### A search through crystals that contain tungsten for a wanted value of mean nearest-neighbour distance

The task is to find, among 9 crystals that contain tungsten, one whose mean nearest-neighbour distance is 2.181 Å to within 0.030 Å. Each candidate is calculated in turn with MACE-MPA-0 in MACE 0.3.16. The following table gives the known mean atomic mass of each candidate.

```
candidate  structure  mean atomic mass (u)
WMo4          I4/mmm                 113.5
AgW4            Fmmm                 168.6
Re2WO9        P4/mmm                  58.4
HfVWC2           R3m                  87.5
WMo3            P2/m                 117.9
TiWC2           R-3m                  63.9
FeNiW4B4        C2/m                  89.3
TiW6            Fmmm                 164.4
Ta3WC4          C2/m                  96.8
```

For crystals that contain tungsten, earlier results suggest that the mean nearest-neighbour distance tends to be larger when the mean atomic mass is higher. We let this guide the search. We start with HfVWC2. The calculation gives 2.139 Å. Too low. We therefore choose Ta3WC4, whose mean atomic mass is higher (96.8 u), and find 2.192 Å. This crystal meets the requirement, and we stop here after two runs.